# Finding a wanted minimum direct gap among crystals that contain sulfur

Among 12 crystals that contain sulfur, one is sought whose minimum direct gap equals 1.5 eV within 0.1 eV. Each candidate is calculated in turn with PBE0@PBE in GPAW 26.7.0. Before these calculations, the structures had been relaxed with PBE. Each candidate's mean atomic mass is known beforehand and appears in the following table.

| candidate | structure | mean atomic mass (u) |
|---|---|---|
| GeSnTeS | R3m | 87.8 |
| MgCd2SeS2 | P3m1 | 65.4 |
| CaBe2CS | P3m1 | 20.4 |
| Y3BePS4 | P-43m | 48.3 |
| In2SeS | Pmn2_1 | 85.2 |
| Au2S | Pn-3m | 142.0 |
| Cd2HgSe2S | Imm2 | 102.6 |
| Pb6SeS5 | P-3m1 | 123.5 |
| Mg4Te2SeS | Pm | 57.9 |
| Al2S3 | P6_1 | 30.0 |
| MgS | wurtzite | 28.2 |
| Na2S | antifluorite | 26.0 |

Earlier results for crystals that contain sulfur show that those with a higher mean atomic mass mostly have a smaller minimum direct gap. This guides the choice of candidates. The first calculation is made for Mg4Te2SeS and yields 3.0 eV. This is too high, so the next candidate should have a higher mean atomic mass: Cd2HgSe2S, with 102.6 u. It gives 1.5 eV. That result is within the tolerance, so this is the crystal that was sought.